Which of 13 crystals that contain germanium reaches a minimum direct gap of 5.185 eV, within 0.200 eV? We answer by computing candidates in turn with r2SCAN in VASP.

Previous calculations provide the mean nearest-neighbour distance for all candidates. The table below collects them.

```
candidate      structure  mean nearest-neighbour distance (Å)
GeSe2              I-42d                               2.3729
Zr3Ge3N8              R3                               1.8922
ScTaGe2O6          Fm-3m                               2.1458
TiGeO4           P-42_1m                               1.9028
Zr2NiPtGe2         P-4m2                               2.5739
ZnGeO3              R-3c                               1.7940
BaGeH2O4           I-42d                               1.4732
CaMgGe      half-Heusler                               2.9272
SiGe5              I-4m2                               2.4313
TiGeO4              P312                               1.7519
ZrTiGe2O6           P4mm                               1.9774
Si5GeP8               Cc                               2.2352
KCdGeO3F           P-6m2                               1.9557
```

In earlier results for crystals that contain germanium, a larger mean nearest-neighbour distance usually accompanies a smaller minimum direct gap. Candidates are chosen with this in mind. We start with TiGeO4 (P312), which gives 4.585 eV. The result is too low. We therefore pick a crystal with a smaller mean nearest-neighbour distance: BaGeH2O4, at 1.4732 Å. It gives 5.051 eV. The search is complete after two runs, as this crystal meets the target within the tolerance.